The objective is a band gap of 0.35 eV for ZrTeS2 (Pm), to within 0.03 eV, by adjusting the biaxial strain in the (001) plane. Each run is an r2SCAN+D3(BJ) calculation in VASP. Only the following settings can be evaluated: 0, +1, +2 and +3 %.

The search begins at +1 %, which gives 0.20 eV.

The result lies below the target. To establish the direction, a second run is carried out at +2 %, which yields 0.37 eV.

This is within the tolerance of the target, and the search ends.